To find the strain along [010] under uniaxial stress for which the volume per atom of TiSi (Pnma) is 14.947 Å³ (within 0.009 Å³), I ran a series of PET-OMat-S calculations in UPET. Only -1, 0, +1 and +2 % can be used as settings.

At −1 %, the first calculation yields 14.893 Å³. At this point the result was too low. It is known that stretching a crystal usually gives it more volume, so the next run used +1 % and gave 15.010 Å³. Drawing a straight line through the two most recent results puts the target at roughly −0.1 %. The nearest setting I can use is 0 %. It gives 14.947 Å³. This falls within the tolerance, which ends the search after three runs.

I summarize every run from this section in the following table, in the order in which it was made.

| strain (%) | volume per atom (Å³) |
|---|---|
| −1 | 14.893 |
| 1 | 15.010 |
| 0 | 14.947 |